W (bcc): lattice parameter a as controlled by pressure

Target: a lattice parameter a of 3.148 Å ± 0.001 Å for W (bcc). The setting varied is pressure, and each run is a PET-OMAD-S calculation in UPET. The available settings are limited to 0, 2, 4 and 8 GPa.

A first calculation at 0 GPa returns 3.155 Å.
The current value is too high, and pressure usually shortens the lattice parameters. The search therefore continued with 4 GPa, which produced 3.141 Å.
A straight line through the last two runs reaches the target at about 2.0 GPa. The nearest available setting is 2 GPa, which gives 3.148 Å.
The value is accepted, being within the tolerance, and the search ends.